There are 12 crystals of space group R3m to choose from. We want one with a density of 6.75 g/cm³, give or take 0.10 g/cm³. We calculate one candidate at a time with PBEsol in GPAW 26.7.0.

Below is the known mean atomic mass for each candidate.

```
candidate	mean atomic mass (u)
ScInN2	46.9
TiSiC2	25.0
TiCdAsP	66.5
TiSi2N4	22.9
ZrTiSn2O6	47.3
GaSbAs2	85.3
GePbAs2	107.4
Ti4SeS7	41.2
YAsTeSe	92.6
TiSn3TeSe3S4	74.7
TaVWC2	88.0
AgAuBr2	116.2
```

The choice was guided by earlier results for crystals of space group R3m. In that group, those with a higher mean atomic mass mostly have a higher density.

We start with GePbAs2. The result is 6.48 g/cm³. This is too low. So we pick a crystal with a higher mean atomic mass: AgAuBr2, with 116.2 u. It gives 6.69 g/cm³. That matches the target of 6.75 g/cm³ within the tolerance. The search ends with this crystal.